# Screening crystals that contain molybdenum by Debye temperature

This search goes through 14 crystals that contain molybdenum, calculating one Debye temperature at a time with PBEsol in the unnamed code, until one comes within 10.0 K of 485.9 K.

From earlier calculations, the candidates have the following values of volume per atom.

```
candidate         volume per atom (Å³)
V3MoSi2 (Fmm2)                    13.3
TaV2MoC4 (C2/m)                    9.7
RhIrWMo (Pmmm)                    14.5
TaNbMo2 (P4/mmm)                  16.3
VMoC (P3m1)                       11.4
TaWMo2N2 (P4mm)                   11.9
TaWMoP3 (P3m1)                    14.6
TaWMo2 (Cmm2)                     15.9
InMo3 (P4/mmm)                    16.6
TaMo3N4 (P-3m1)                   10.0
Mo3Ge (Pm-3n)                     14.8
HfMo2N3 (C2/m)                    10.4
V3Mo (Cmcm)                       13.5
TiTaMo (P3m1)                     16.3
```

Among crystals that contain molybdenum, earlier results suggest that the Debye temperature is mostly lower when the volume per atom is larger. The search makes use of this trend. First, we calculate HfMo2N3. The result is 660.8 K. Since the result is above the target, we look for a larger volume per atom. V3MoSi2, at 13.3 Å³, gives 586.5 K. The value lies above the target. We therefore choose a crystal with a larger volume per atom, namely Mo3Ge (14.8 Å³), which gives 483.6 K. This result meets the tolerance, so this crystal is the one we wanted.